One candidate at a time, the bulk modulus of 10 crystals that contain bismuth is calculated with PBEsol in GPAW until one comes to 63.1 GPa within 2.0 GPa. Below is the mean nearest-neighbour distance of each candidate, taken from earlier calculations.

```
candidate	structure	mean nearest-neighbour distance (Å)
Mg6BiAs3	Cm	2.6785
Ca4Bi2O	I4/mmm	2.6880
Li6BiAs	P4/mmm	2.7424
NaBeBi	P6_3/mmc	2.7643
Na3Bi	P6_3/mmc	3.1630
Na6BiSb	P-6m2	3.1204
Al2InBi3	P3m1	2.7698
Sr3BiN	Pm-3m	2.8047
Ba2BiAsO6	Fm-3m	2.1330
KCdBi	P4/nmm	3.2054
```

Earlier results for crystals that contain bismuth show that those with a larger mean nearest-neighbour distance mostly have a lower bulk modulus, which guides the choice. Candidate one is Al2InBi3: 41.0 GPa. Below target. Next is Mg6BiAs3, whose mean nearest-neighbour distance is smaller, at 2.6785 Å. It returns 48.4 GPa. The last result is too low, so a crystal with a smaller mean nearest-neighbour distance comes next: Ba2BiAsO6, at 2.1330 Å. It gives 139.2 GPa. Search closed without a match. On the results so far and the rule guiding the search, the wanted crystal should have a mean nearest-neighbour distance between 2.1330 Å and 2.6785 Å, but none of the untried candidates falls within that range. The nearest result was that of Mg6BiAs3, at 48.4 GPa.